Calculations with WC in FLEUR were made, one candidate at a time, to find which of 13 crystals that contain selenium had an effective hole mass of 0.15 mₑ within 0.02 mₑ. Before these calculations, the structures had been relaxed with PBEsol. Values of the band gap from earlier calculations are given below for all candidates.

<table>
<tr><th>candidate</th><th>structure</th><th>band gap (eV)</th></tr>
<tr><td>SrPb3Se2S2</td><td>R-3m</td><td>0.68</td></tr>
<tr><td>ZnCdSeS</td><td>R3m</td><td>1.03</td></tr>
<tr><td>HgPbSe2</td><td>P3m1</td><td>0.32</td></tr>
<tr><td>NaLaSe2</td><td>R-3m</td><td>2.06</td></tr>
<tr><td>CdSe</td><td>wurtzite</td><td>0.52</td></tr>
<tr><td>Cd2SeS</td><td>P-4m2</td><td>0.65</td></tr>
<tr><td>Zn2Cd2SeS3</td><td>P3m1</td><td>0.68</td></tr>
<tr><td>Be5CdSe6</td><td>P3m1</td><td>1.41</td></tr>
<tr><td>ZnCdTeSe</td><td>Pmm2</td><td>0.49</td></tr>
<tr><td>CdSe</td><td>zinc blende</td><td>0.44</td></tr>
<tr><td>MgZn3Se2S2</td><td>P3m1</td><td>1.66</td></tr>
<tr><td>NaLi7Se4</td><td>P-43m</td><td>2.92</td></tr>
<tr><td>RbLaSe2</td><td>R-3m</td><td>2.18</td></tr>
</table>

For crystals that contain selenium, a larger band gap had mostly gone with a larger effective hole mass in earlier results, and this was used to decide which candidate to try.

The search began with CdSe (zinc blende), which gave 0.12 mₑ.

Too low, so the search moved to a larger band gap, choosing CdSe (wurtzite) at 0.52 eV. It gave 0.16 mₑ.

This was the crystal that was sought, and the search stopped after two runs.